This part of the report searches for the strain along [0001] under uniaxial stress that gives MgHgO2 (R-3m) a band gap of 3.127 eV, within 0.020 eV, based on calculations with mBJ in VASP 6.6.1. For the structures, I used geometries that had been relaxed earlier with r2SCAN. Only the settings -1.2, 0, +1.2 and +2.4 % were available for the runs.

The search begins at +1.2 %, where the result is 2.975 eV. Because the value is too low and the direction is not yet known, the next run was made at 0 %, and it gives 3.131 eV. This meets the target of 3.127 eV within the tolerance, which brought the search to an end.